I wanted to find, among 12 point defects in crystals that contain germanium, one with a maximum gap near the Fermi level of 0.5 eV give or take 0.1 eV. Each candidate was calculated in turn with PBEsol in the unnamed code. Earlier calculations give the distance to the site's neighbours of each candidate, listed in the table below.

| candidate | crystal structure | defect | mean distance to neighbours (Å) |
|---|---|---|---|
| SiGeO4 | Cmmm | Al-doped, −1.5% biaxial strain in the (001) plane, cell of 48 atoms | 1.87 |
| MgGeN2 | Pna2_1 | Bi-doped, cell of 32 atoms | 2.20 |
| Mg2TiGeO6 | R3 | Si-doped, cell of 40 atoms | 1.82 |
| ZrHfGe2O8 | I-4 | Cl-doped, cell of 24 atoms | 2.34 |
| Ge2SeS | – | Bi-doped, sheet, cell of 32 atoms | 2.82 |
| Al2Ga2GeO8 | C2/m | Cl-doped, cell of 26 atoms | 2.48 |
| ZrGeO4 | P4/nbm | In-doped, cell of 24 atoms | 2.04 |
| SiGeSn2O8 | Cmm2 | Sb-doped, cell of 48 atoms | 2.04 |
| ZnGeP2 | I-42d | Cu-doped, cell of 40 atoms | 2.25 |
| Ca3GeS | Pnma | 25% N | 2.44 |
| GeO2 | P4_2/mnm | F-doped, cell of 24 atoms | 2.08 |
| GeSe | – | 12.5% Tl, sheet | 3.05 |

In earlier results for point defects in crystals that contain germanium, the ones with a larger distance to the site's neighbours mostly had a smaller maximum gap near the Fermi level, which is what I used here.

I started with Si-doped Mg2TiGeO6, which gives 3.3 eV. This is too high, so a crystal with a larger distance to the site's neighbours is next: Bi-doped Ge2SeS, with 2.82 Å. It gives 0.8 eV. A straight line through the last two results puts the target at a distance to the site's neighbours of about 2.94 Å. Of the candidates left, GeSe with 12.5% Tl comes nearest with 3.05 Å, and it gives 0.5 eV. So this crystal is the answer, after three runs.